# Matching a set lattice parameter a within crystals with the fluorite structure that contain hydrogen

Among 8 crystals with the fluorite structure that contain hydrogen, a lattice parameter a of 3.9751 Å (tolerance 0.0400 Å) is sought. Each candidate is calculated in turn with PBE using VASP 6.6.1. The table below lists the mean atomic mass already known for each candidate.

```
candidate  mean atomic mass (u)
MgH2                        8.8
SnH2                       40.2
BeH2                        3.7
GaH2                       23.9
LuH2                       59.0
CdH2                       38.1
VH2                        17.7
GeH2                       24.9
```

For crystals with the fluorite structure that contain hydrogen, previous results link a higher mean atomic mass to a larger lattice parameter a in most cases, which informs the next choice. The first candidate is VH2, with a calculated lattice parameter a of 4.2114 Å. The result exceeds the target. Next is a crystal with a lower mean atomic mass, MgH2 (8.8 u), which gives 4.7476 Å. MgH2 does not follow the rule of thumb: its result moved away from the target. Other factors besides mean atomic mass play a part. Since the value is above the target, a candidate with a lower mean atomic mass follows: BeH2, at 3.7 u. Result: 3.9496 Å. It matches the target of 3.9751 Å. Search complete after three runs.